Among 10 crystals that contain caesium, the one with a band gap of 0.554 eV, within 0.100 eV, was sought. The band gap was calculated for one candidate at a time at the optB88-vdW level with CP2K 2026.2. For each candidate, the formation energy obtained in earlier calculations is summarized in the table below.

| candidate | structure | formation energy (eV/atom) |
|---|---|---|
| Cs2PdBr3Cl | Amm2 | -1.533 |
| Cs4Bi3Cl3 | Cm | -1.209 |
| CsPbI2Br | Pmmm | -1.453 |
| Cs3BrCl2 | P-3m1 | -2.229 |
| CsSnI3 | cubic perovskite | -1.272 |
| Cs2Pd3S4 | Fmmm | -0.893 |
| CsBiS2 | R-3m | -0.945 |
| CsKHCl | P4mm | -1.132 |
| CsLaTe2 | R-3m | -1.588 |
| Cs2LiBiCl6 | Fm-3m | -1.892 |

For crystals that contain caesium, earlier results indicate that the band gap is mostly smaller when the formation energy is higher. This relation was applied in selecting the candidates.

Initially, Cs4Bi3Cl3 was calculated, and its band gap was found to be 0.000 eV.

The result lay below the target. Accordingly, a candidate with a lower formation energy was selected, namely CsPbI2Br (-1.453 eV/atom), which gave 2.331 eV.

Fitting a straight line to the last two results pointed to a formation energy of about -1.267 eV/atom. Next was CsSnI3, with -1.272 eV/atom, the nearest available. Result: 0.614 eV.

Since this result lies within the tolerance, the search was concluded with this crystal.